We search 13 crystals of space group P3m1 that contain platinum for a density of states near the Fermi level of 0.19 states/eV per atom, within 0.04 states/eV per atom. The calculations use PBE in SIESTA. One candidate is done at a time. Structures: relaxed first with PBEsol, a separate method.

Known beforehand: the mean atomic mass of every candidate.

```
candidate   mean atomic mass (u)
Co2Ni2PdPt                  89.5
Fe2Co5Pt3                   99.2
Fe3CoPt2                   102.8
Al6Pt3Rh                    85.0
Al3CuPt                     67.9
Co5CuPt2                    93.5
FeNi4Pt                     80.9
AlCuPt                      95.2
Al3CoPt4                   115.0
Al6CoPt3                    80.6
Co5Ni4Pt                    72.5
CoNiPtSi6                   53.5
Al2NiCuPt                   74.3
```

Earlier results for crystals of space group P3m1 that contain platinum show a trend. Those with a higher mean atomic mass mostly have a higher density of states near the Fermi level. This guides the choice.

First candidate: Al3CoPt4, giving 0.62 states/eV per atom.

Since the result is too high, the next candidate has a lower mean atomic mass. This is Fe2Co5Pt3, with 99.2 u. Its result: 1.11 states/eV per atom.

Fe2Co5Pt3 breaks the rule of thumb. Its result lies further from the target. Other factors besides the mean atomic mass matter. The search continues. Since the result is too high, the next candidate has a lower mean atomic mass. This is Al3CuPt, with 67.9 u. Its result: 0.20 states/eV per atom.

This is the crystal that was sought.